Finding the pressure at which Zr2Fe2AsI (R3m) reaches a target band gap

Which pressure gives Zr2Fe2AsI (R3m) a band gap of 0.967 eV, allowing 0.020 eV? The answer comes from calculations with PBE, run in Quantum ESPRESSO. Runs can only be done at 0, 2.5, 5 and 10 GPa. Nothing in between is available.

The first run, at 5 GPa, gives 0.822 eV. With the value too low and no trend from one run, the next calculation at 2.5 GPa gives 0.702 eV. From a linear estimate through the last two points, the target lies near 8.0 GPa. The closest available setting, 10 GPa, yields 0.969 eV. The target of 0.967 eV is met within the tolerance, and the search finishes after three runs.